We determine the pressure for which the lattice parameter a of Ge3N4 (P31c) equals 8.14 Å within 0.01 Å, and we do so by running PET-MAD-S 1.6 calculations in UPET. The calculations are possible at 0, 4, 8 and 16 GPa and at no other setting.

At 0 GPa, our first run yields 8.20 Å.

The current value is too high, and pressure usually shortens the lattice parameters. The next setting is therefore 4 GPa. It returns 8.14 Å. This meets the target of 8.14 Å within the tolerance, and the search finishes after two runs.